For Y2ScInN4 (R3m) we set out to find the biaxial strain in the (0001) plane at which its mean nearest-neighbour distance reaches 2.3270 Å, within 0.0030 Å, by calculation with PET-OMat-S in UPET. The calculations could only be carried out at -4.5, -3, -1.5 and 0 %, so the answer has to be read from these settings.

A first run at 0 % yielded 2.3598 Å. The value obtained so far was too high, and since stretching a crystal usually moves its atoms apart, the search moved to -3 %, which gave 2.3253 Å. That is close enough to the target of 2.3270 Å, and no further runs were needed.